Target: maximum atomic spin moment of Mn3CrGe4 (R3) equal to 1.96 μB within 0.01 μB, varying strain along [0001] under uniaxial stress. Method PBEsol, code VASP. All calculations use structures relaxed previously with PBE. There are no runs outside -3.6, -2.4, -1.2 and 0 %, so intermediate settings cannot be checked.

The initial calculation at 0 % gives 2.05 μB. Result of the first run is too high, and it was taken at the outermost setting. The search therefore continues on the only side left, with -1.2 %, giving 2.03 μB. Right direction, too short. Going further, to -3.6 %, gives 1.96 μB. This meets the target within the tolerance. Total: three runs.